Tuning the mean nearest-neighbour distance of Li2CuBi (Heusler) by pressure

For Li2CuBi (Heusler), the question was at which pressure its mean nearest-neighbour distance would equal 2.587 Å, to within 0.010 Å. Runs with PBEsol in VASP 6.6.1 were made to answer it. Runs could be performed only at 0, 4, 8, 12 and 16 GPa.

At 0 GPa, the first run gave 2.774 Å. The value so far was too high. Since pressure usually brings the atoms closer together, the next run used 4 GPa, which gave 2.706 Å. A straight line through the last two runs reached the target at about 11.0 GPa. The nearest available setting was 12 GPa, which gave 2.615 Å. A linear estimate from the last two runs put the target at about 14.5 GPa, so the next run was made at the nearest available setting, 16 GPa. It gave 2.581 Å. This met the target within the tolerance, which concluded the search.